This exercise looks for a linear thermal expansion coefficient at 300 K of 21.79 ×10⁻⁶/K, within 0.60 ×10⁻⁶/K, among 9 crystals of space group P-3m1 that contain gold. Candidates are run one after the other with PET-OMAD-S in UPET.

The table below lists the formation energy of each candidate from earlier calculations.

```
candidate  formation energy (eV/atom)
Sc3AuRh2                      -0.9037
Y3CuAu2                       -0.6504
InAg2Au                        0.0171
KAu3Se2                       -0.3378
InAuPd2                       -0.2210
Sc3Au2Rh                      -0.8548
CsAu3Se2                      -0.3868
Y3Cu2Au                       -0.4380
Sc3Au2Pt                      -0.9504
```

Within crystals of space group P-3m1 that contain gold, earlier results show that the linear thermal expansion coefficient at 300 K is mostly larger when the formation energy is higher. Candidates are chosen with this in mind. The search begins with Sc3AuRh2, which gives 12.68 ×10⁻⁶/K. The value is too low. Y3Cu2Au, with a higher formation energy of -0.4380 eV/atom, comes next and gives 13.44 ×10⁻⁶/K. This is too low, so the next candidate has a higher formation energy: InAg2Au, with 0.0171 eV/atom. It gives 21.54 ×10⁻⁶/K. The result matches the target of 21.79 ×10⁻⁶/K, so this is the crystal sought. The search ends after three runs.